For B2PN (Cm), the share of P replaced by As is varied until the band gap reaches 1.475 eV within 0.040 eV, with each run calculated by GFN1-xTB in tblite. At settings other than 0, 33.3, 66.7 and 100 %, no runs could be done.

A first run at 0 % results in 1.713 eV. With the first run at the limit of the range and its value too high, only the settings on the far side were left to try. 66.7 % came next and gave 1.371 eV. A straight line through the last two runs reaches the target at about 46 %. The nearest available setting is 33.3 %, which gives 1.500 eV. This meets the target within the tolerance, which ended the search.